**Search for the biaxial strain in the (0001) plane at which WMo3N4 (P-3m1) reaches a target volume per atom**

This section describes a search for the biaxial strain in the (0001) plane that brings the volume per atom of WMo3N4 (P-3m1) to 10.14 Å³, with a tolerance of 0.03 Å³. All runs use PBE in the unnamed plane-wave code. Only the settings -2, -1, 0, +1 and +2 % are available for runs.

At +1 %, a value of 10.27 Å³ is obtained in the first run.

The next setting is 0 %, since the value so far is too high and stretching a crystal usually gives it more volume. The run with 0 % returns 10.13 Å³. The search therefore ends, the target of 10.14 Å³ having been reached within the tolerance after two runs.